To find the biaxial strain in the (0001) plane giving HfSiC2 (P6_3mc) an effective hole mass of 0.556 mₑ (tolerance 0.010 mₑ), a series of PBEsol calculations was carried out in Quantum ESPRESSO 7.5. Calculations are available only at -1.6, -0.8, 0, +0.8 and +1.6 %.

Starting at 0 %, the result is 0.376 mₑ.

The value is below the target. One run alone does not indicate the direction, so a second is made at +0.8 %, giving 0.456 mₑ.

On a linear estimate from the two latest runs, the target lies near +1.80 %. The nearest setting is +1.6 %, giving 0.552 mₑ.

As this is within the tolerance around the target, the search ends.